## Finding the pressure that gives In3BrO4 (P4/mmm) the wanted lattice parameter c

This page tracks a search: what pressure brings the lattice parameter c of In3BrO4 (P4/mmm) to 7.6428 Å, to within 0.0400 Å? The calculations use PBEsol in GPAW. The workflow accepts only 0, 4, 8 and 16 GPa as settings, so the answer has to come from this list.

We begin with 0 GPa, which gives 8.5287 Å. So far the result is too high. We know that pressure usually shortens the lattice parameters, so the next run uses 4 GPa and gives 8.2271 Å.

Fitting a straight line to the last two runs puts the target near 11.7 GPa. We take 8 GPa, the closest setting, which yields 7.9561 Å. A straight line through the last two runs reaches the target at about 12.6 GPa. The nearest available setting is 16 GPa, which gives 7.6548 Å. The result falls within the tolerance, and we stop after four runs.

All runs from this page appear in the following table in the order in which they were made.

```
pressure (GPa)   c (Å)
0               8.5287
4               8.2271
8               7.9561
16              7.6548
```